We're looking among 11 sheets that contain chlorine for one with an ionisation energy of 6.62 eV, give or take 0.07 eV. Each candidate is calculated with HSE06@PBE in GPAW, one after the other. The structures weren't relaxed again. They had been relaxed with PBE+D3(BJ) before. Each candidate's band gap is already known from earlier calculations, and the table shows them.

| candidate | form | band gap (eV) |
|---|---|---|
| CaCdCl4 | 2 layers | 5.306 |
| CdCl2 | 3 layers | 4.943 |
| NaNbCl6 | 2 layers | 3.908 |
| Re3S4Cl | 2 layers | 2.097 |
| Re3Se4Cl | 2 layers | 1.753 |
| AlAgCl4 | 3 layers | 4.555 |
| ZnCl2 | 5 layers | 5.345 |
| AlCl3 | 2 layers | 6.823 |
| PdPtCl4 | 2 layers | 2.441 |
| ZnCdCl4 | single layer | 5.430 |
| MgCl2 | 4 layers | 7.072 |

Among sheets that contain chlorine, a larger band gap has mostly gone with a higher ionisation energy in earlier results, so we can use the band gap as a guide.

The first candidate is CaCdCl4, which gives 8.98 eV. The value is above the target, so we move to Re3Se4Cl, with its smaller band gap of 1.753 eV. It gives 6.66 eV. That is within the tolerance, so this crystal is the one we were looking for, found after two runs.